### Selecting a crystal with a set Young's modulus from crystals of space group P3

Goal: a Young's modulus of 196.3 GPa, within 6.0 GPa, among 9 crystals of space group P3. One candidate per run, calculated with PET-OMAD-S in UPET 0.3.1. The table lists the volume per atom for each candidate, taken from earlier calculations.

| candidate | volume per atom (Å³) |
|---|---|
| Si3Ge3N8 | 11.4 |
| Ta3NbV2N6 | 10.6 |
| Hf4TiTa5Si6 | 16.5 |
| Hf4Ta5MoSi6 | 16.4 |
| Si5Ge7 | 21.5 |
| Hf4Ta5NbSi6 | 16.6 |
| AlGa4InN6 | 11.8 |
| Hf4Ta5VSi6 | 16.3 |
| Ge7Pb5 | 30.0 |

For crystals of space group P3, the Young's modulus is mostly lower where the volume per atom is larger, according to earlier results. The next candidate is chosen on this basis. Starting with AlGa4InN6, the result is 232.9 GPa. Too high. A candidate with a larger volume per atom is next, Hf4Ta5VSi6 (16.3 Å³), which gives 207.4 GPa. The last two results give a linear estimate of about 18.3 Å³ for the volume per atom, so Hf4Ta5NbSi6, at 16.6 Å³, is next. It gives 201.2 GPa. The crystal therefore meets the target 196.3 GPa, which completes the search.